Suppose we want the mean nearest-neighbour distance of GaIn4As4P (R3m) to be 2.5948 Å, within 0.0010 Å. At which strain along [0001] under uniaxial stress does this happen? We find out through calculations with PET-OMat-S, run in UPET 0.3.1. Only -2.4, -1.2, 0, +1.2 and +2.4 % are available as settings for the runs, and any answer must be chosen from among them.

At +1.2 %, the starting point of the search, the result is 2.5913 Å. With a value that is too low, we can use what physics tells us to pick the next setting. In this case stretching a crystal usually moves its atoms apart, which points toward +2.4 %, and that setting gives 2.5967 Å. The target 2.5948 Å lies between the results for +1.2 % and +2.4 %, which are neighbouring settings, yet neither result falls within the tolerance. The closer of the two is +2.4 %, with 2.5967 Å. A straight line between the two results would reach the target at about +2.0 %.